Using PBE in CP2K 2026.2, we went through 11 crystals that contain palladium one candidate at a time, looking for one with an effective hole mass of 1.0 mₑ, within 0.1 mₑ.

Earlier calculations give the band gap for every candidate, as summarised in the following table.

| candidate | structure | band gap (eV) |
|---|---|---|
| Rb2Pd3Te4 | Fddd | 0.48 |
| Sr2PdTeO6 | I4/m | 0.69 |
| LiPd2AsO4 | P4/nmm | 0.59 |
| Rb2Pd3S4 | Fddd | 1.20 |
| ZrTiPd2Sn2 | P-4m2 | 0.50 |
| Zr4NiPd3Sn4 | P-43m | 0.35 |
| Li2PdH4 | I4/mmm | 1.28 |
| Li2Pd4BiAsO8 | P4mm | 0.46 |
| Zr4Ni3PdSn4 | P-43m | 0.30 |
| Rb2Pd3Se4 | Fddd | 0.88 |
| Cs2Pd2PtS4 | Fmmm | 1.22 |

Earlier work on crystals that contain palladium shows that their band gap and effective hole mass mostly rise together: a larger band gap tends to mean a larger effective hole mass. This informs our choice.

We begin with ZrTiPd2Sn2, whose effective hole mass comes out at 0.8 mₑ. The value lies below the target, so we move to LiPd2AsO4, whose larger band gap of 0.59 eV should help. It gives 1.1 mₑ. This is close enough to 1.0 mₑ to satisfy the tolerance, and we take this crystal as the result.